Using CP2K with PBE, runs for MnSb (NiAs type) at different values of share of Sb replaced by As are made until the volume per atom comes within 0.2 Å³ of 16.9 Å³. Only 0, 25, 50, 75 and 100 % are available as settings for the runs.

First run at 75 %: 18.0 Å³. The value lies above the target. Since one run cannot tell which direction helps, a second is made at 50 %, with 19.0 Å³. Moving away from the target means going back. At 100 %, on the other side, the result is 16.9 Å³. Close enough to 16.9 Å³. Done after three runs.